### Films with (11-20) faces that contain chlorine screened for a target ionisation energy

Among 14 films with (11-20) faces that contain chlorine, the task is to find one with an ionisation energy of 4.0 eV, within 0.1 eV. The ionisation energy is calculated with PBE in GPAW, one candidate at a time. For each candidate, the band gap has been calculated before. These values are collected in the table below.

\begin{tabular}{lrrr}
\hline
candidate & crystal structure & film & band gap (eV) \\
\hline
K2HCl(11-20) & R-3m & 8.6 Å & 2.96 \\
LiCuCl2(11-20) & P3m1 & 3.9 Å & 2.50 \\
Cs2GaAgCl6(11-20) & P-3m1 & 7.4 Å & 2.50 \\
Cs2PtI3Cl3(11-20) & R3m & 8.0 Å & 1.41 \\
Cs6IClO2(11-20) & P-6m2 & 16.2 Å & 1.24 \\
Cd2AsCl(11-20) & P3m1 & 4.5 Å & 1.76 \\
AlCuNCl(11-20) & P3m1 & 8.1 Å & 1.25 \\
CsMgCl3(11-20) & P6\_3/mmc & 11.2 Å & 4.57 \\
CuCl(11-20) & wurtzite & 3.8 Å & 1.57 \\
CsKPtBr3Cl3(11-20) & R3m & 11.2 Å & 1.65 \\
CsNaCl2(11-20) & R-3m & 11.1 Å & 4.17 \\
K3BrCl2(11-20) & P-6m2 & 4.5 Å & 4.58 \\
CsMgICl2(11-20) & – & 7 Å, I at the surface & 3.46 \\
SrPbCl4(11-20) & R-3m & 7.5 Å & 3.47 \\
\hline
\end{tabular}

For films with (11-20) faces that contain chlorine, earlier results indicate that the ionisation energy is mostly higher where the band gap is larger. The choice of candidates follows this trend. We start with SrPbCl4(11-20), which gives 6.3 eV. This is too high, so the next candidate has a smaller band gap: Cs6IClO2(11-20), whose band gap is 1.24 eV. It gives 2.4 eV. This is too low, so the next candidate has a larger band gap: K2HCl(11-20), whose band gap is 2.96 eV. It gives 4.0 eV. This is the crystal the search was looking for.